## Screening sulfur-doped crystals that contain nitrogen for a chosen value of substitution energy

Among 14 sulfur-doped crystals that contain nitrogen, we look for one whose substitution energy is 4.370 eV, allowing 0.200 eV. Each candidate's substitution energy is calculated in turn using PBEsol in VASP 6.6.1. For reference, the table lists the distance to the site's neighbours of each candidate, taken from earlier calculations.

```
candidate	crystal structure	defect	mean distance to neighbours (Å)
Al2GaN3	Cmc2_1	S-doped, cell of 36 atoms	2.26
In3As2N	P3m1	S-doped, cell of 24 atoms	2.73
ZrCdN2	R-3m	S-doped, cell of 28 atoms	2.59
AlGa3PN3	P3m1	S-doped, cell of 32 atoms	2.31
Si5GeN8	I-4	S-doped, cell of 28 atoms	2.20
TaNb4N5	P-6m2	S-doped, cell of 40 atoms	2.32
Ga2AsN	R3m	S-doped, cell of 28 atoms	2.52
Hf3NbN4	Pm-3m	S-doped, cell of 32 atoms	2.39
GaB2N3	Imm2	S-doped, cell of 30 atoms	1.93
ZrTi2CN2	I4mm	S-doped, cell of 30 atoms	2.38
Ca6Pb2SeN	Fm-3m	S-doped, cell of 40 atoms	2.71
ScAlN2	R-3m	S-doped, cell of 28 atoms	2.36
LaBN2	P-1	S-doped, cell of 24 atoms	1.82
YScAl2N4	R-3m	S-doped, cell of 32 atoms	2.41
```

Within sulfur-doped crystals that contain nitrogen, those with a larger distance to the site's neighbours have in earlier results mostly shown a lower substitution energy, so the distance to the site's neighbours serves as a guide when choosing among the candidates. S-doped Al2GaN3 is calculated first, and its substitution energy is 3.645 eV. As this falls short, the next choice is S-doped Si5GeN8, whose distance to the site's neighbours of 2.20 Å is smaller, and its result is 4.466 eV. This is the crystal we were looking for, so the search ends here after two runs.